# Matching a set band gap among crystals that contain gallium

Among 10 crystals that contain gallium, the search looks for a band gap of 2.013 eV, within 0.080 eV. Each candidate is calculated in turn with PBE+D3(BJ) in GPAW 26.7.0. Structures were relaxed beforehand with PBEsol. Already available for all candidates is the mean atomic mass:

| candidate | mean atomic mass (u) |
|---|---|
| GaInP2 (R3m) | 62 |
| AlGa2N3 (Cm) | 35 |
| Ga4InSb5 (Cm) | 100 |
| AlGa7As6P2 (R3) | 64 |
| Al2GaP3 (Imm2) | 36 |
| Al4GaInSb6 (P3m1) | 85 |
| LiGa2CuS4 (Aem2) | 42 |
| Ga2AsN (R3m) | 57 |
| Ga5InN6 (Cm) | 46 |
| GaInAsP (Pmm2) | 73 |

The choice is guided by earlier results for crystals that contain gallium: where the mean atomic mass is higher, the band gap is mostly smaller.

1. Calculated first, Al4GaInSb6 has a band gap of 0.325 eV.
2. Too low, so next is Ga5InN6, with its lower mean atomic mass (46 u). It comes out at 1.361 eV.
3. The result falls short, so the search moves to a lower mean atomic mass: Al2GaP3 (36 u) yields 1.605 eV.
4. That is too low, so a crystal with a lower mean atomic mass is next: AlGa2N3, at 35 u. It gives 2.687 eV.

Outcome: no match. The results and the search rule set a window for mean atomic mass from 35 u to 36 u. No untried candidate lies in the window. The closest result was 1.605 eV, for Al2GaP3.